This section identifies a crystal among 13 crystals that contain lead whose maximum zone-centre phonon frequency without LO shift equals 534.8 cm⁻¹ within 20.0 cm⁻¹. Each candidate is calculated in turn with PET-OMAD-S in UPET 0.3.1. For each candidate, the volume per atom is known from earlier calculations, as the following table shows.

```
candidate	structure	volume per atom (Å³)
Hg3Pb3TeSe2S3	P31m	31.5
ZnPbS2	I4/mcm	20.2
GePb6C5	Pmm2	20.1
Ag2PbAsP	P4mm	23.4
VInPb2O6	P4/mmm	12.9
Cd2SnPb2Se5	R3m	25.4
Si5Ge6Pb	P-4m2	22.7
Si3Ge3PbC	P3m1	20.5
SnPb3Te2Se2	C2/m	30.3
ZnCu2PbS4	Pmn2_1	20.1
GePb5C4	P3m1	20.5
Na2Li4HgPb	P4/mmm	20.4
ZnPbSe2	R-3m	22.9
```

The choice of candidates follows a trend seen in earlier results for crystals that contain lead. In these, a larger volume per atom usually comes with a lower maximum zone-centre phonon frequency without LO shift.

1. For ZnPbSe2, the first candidate, the calculation gives 160.1 cm⁻¹.
2. The result lies below the target, which points to GePb6C5 with its smaller volume per atom of 20.1 Å³. It yields 551.2 cm⁻¹.

The value matches the target of 534.8 cm⁻¹ within the tolerance, so this crystal ends the search after two runs.